## Selection among crystals that contain lead by formation energy

A crystal with a formation energy of −2.49 eV/atom within 0.10 eV/atom is sought among 11 crystals that contain lead. The calculations, performed one candidate at a time, employ SevenNet-0 in SevenNet. For each candidate, the volume per atom has been determined in earlier calculations. These values are collected below.

```
candidate      structure  volume per atom (Å³)
Pb2TeSe             P3m1                41.210
KPb2         cubic Laves                37.014
SiSnPbC               Cm                23.410
ZrHfTiPb3O9         P3m1                14.197
BaSr2PbHF7            Pm                18.002
CaZr2PbO6           P4mm                15.014
Ba2PbO4           I4/mmm                18.543
HfPbSO2           P4/mmm                17.379
Ba2TiPbO6           P4mm                15.084
Pb2SeS            P4/mmm                28.569
Ba2Sn3PbO9        P4/mmm                14.478
```

For crystals that contain lead, prior data suggest that the volume per atom and the formation energy rise together: a larger volume per atom mostly coincides with a higher formation energy. This relation is used to guide the search. The first candidate is HfPbSO2, with a calculated formation energy of −2.03 eV/atom. The result being too high, the search proceeds to ZrHfTiPb3O9, whose volume per atom of 14.197 Å³ is smaller. It returns −2.46 eV/atom. Its result meets the target of −2.49 eV/atom, so this is the crystal that was looked for.